Our task is to find the share of Se replaced by P at which ZnCuSe2 (R3m) has a lattice parameter a of 3.8715 Å, within 0.0040 Å. Calculations with PET-MAD-S 1.6, run in UPET 0.3.1, will answer it. We can carry out runs at 0, 7.14, 12.5 and 25 % and at no other settings.

Starting at 12.5 %, we find 3.8581 Å. The value is too low, but from one run we cannot tell the direction. So we try 0 %, which gives 3.8974 Å. A linear estimate from the last two runs puts the target near 8.2 %. The nearest setting we can use is 7.14 %, and it gives 3.8730 Å. The search is finished, since this value is close enough to 3.8715 Å. It took three runs.

To keep track of the procedure, the table below shows every run in turn, from the first to the last.

```
share replaced (%)   a (Å)
12.5                3.8581
0                   3.8974
7.14                3.8730
```